Aim of this series: pick out, from 13 crystals that contain gold, a crystal with a formation energy of -1.06 eV/atom within 0.06 eV/atom, calculating one candidate at a time with PBEsol in VASP.

The table gives the known mean atomic mass of every candidate.

| candidate | mean atomic mass (u) |
|---|---|
| AuBiP2O7 (C2) | 52.72 |
| Au4BrCl3 (P4/mmm) | 121.77 |
| AlAuS2 (R3m) | 72.02 |
| MnAlNiAu (Pmmm) | 84.40 |
| NaAgAu2F8 (I422) | 56.40 |
| Au2HgSnTe2S2 (Fmm2) | 129.07 |
| InAu (R-3m) | 155.89 |
| V2CoAu (P4/mmm) | 89.45 |
| AlCo2AuO4 (C2/m) | 50.73 |
| Sr3Ca3Au2Hg2 (Amm2) | 117.82 |
| Ag2AuSb (P-3m1) | 133.62 |
| Sc2AlAuGe2 (Pmm2) | 76.52 |
| In2Ni2Au (P3m1) | 108.80 |

Among crystals that contain gold, a higher mean atomic mass had mostly gone with a higher formation energy in earlier results. The search was steered by this. Run 1 was on V2CoAu. The formation energy came to 0.02 eV/atom. Too high, so a crystal with a lower mean atomic mass was taken next: AlCo2AuO4 (mean atomic mass 50.73 u). It gave -1.08 eV/atom. Its result lay within the tolerance, so this was the crystal looked for. The search ended after two runs.